At which share of La replaced by Y does the volume per atom of LaN (rock salt) reach 15.77 Å³, within 0.20 Å³? Calculations with PBE in Quantum ESPRESSO are used to find it. The choice of setting is restricted to 0, 25, 50, 75 and 100 %.

Run 1, at 0 %: 18.72 Å³. The value from the first run, taken at a range limit, exceeds the target. The search continues on the one open side with 50 %, which gives 16.84 Å³. A linear estimate from the last two runs puts the target near 78 %. The next run is at 75 %, the closest setting available, and gives 15.82 Å³. This matches the target within tolerance. Three runs in total.

All runs from the text above, in order of execution, are collected in the table below.

| share replaced (%) | volume per atom (Å³) |
|---|---|
| 0 | 18.72 |
| 50 | 16.84 |
| 75 | 15.82 |